Here the search runs over 10 crystals of space group Cm that contain sulfur. The aim is a band gap of 0.778 eV, within 0.100 eV, and each candidate is calculated separately with SCAN in VASP. The structures used here are not relaxed with the present method but had been relaxed earlier with r2SCAN.

Before any calculation, we have the mean atomic mass of each candidate, as listed below.

| candidate | mean atomic mass (u) |
|---|---|
| Hf5Se3S | 129 |
| ZnHgS2 | 83 |
| Mg3SeS2 | 36 |
| Cd4TeSe2S | 96 |
| Zr2Si2SO7 | 32 |
| Cd3SeS2 | 80 |
| Hg7Te5SeS | 154 |
| Zn3SeS2 | 57 |
| Zn2SeS | 60 |
| Hg3SeS2 | 124 |

Earlier results for crystals of space group Cm that contain sulfur show that those with a higher mean atomic mass mostly have a smaller band gap. This guides the choice of the next candidate.

We begin with Cd4TeSe2S and obtain 0.650 eV.

To bring the value up, we move to a lower mean atomic mass and take ZnHgS2, at 83 u. The calculation gives 0.756 eV.

With this, the crystal that matches the target of 0.778 eV has been found.